## Adjustment of strain along [001] under uniaxial stress to obtain a prescribed volume per atom for AgC2N3 (Cmcm)

The strain along [001] under uniaxial stress at which the volume per atom of AgC2N3 (Cmcm) equals 14.69 Å³ within 0.01 Å³ is sought. Calculations are carried out with PBEsol in the unnamed plane-wave code. The available settings are limited to -1, 0, +1 and +2 %, and no runs are possible at other values.

The initial setting is 0 %, for which the calculation gives 14.62 Å³. So far the result is too low. It is known that stretching a crystal usually gives it more volume. The search is therefore moved to +2 %, and 14.69 Å³ is obtained. This result is accepted as within the tolerance, and the search is concluded.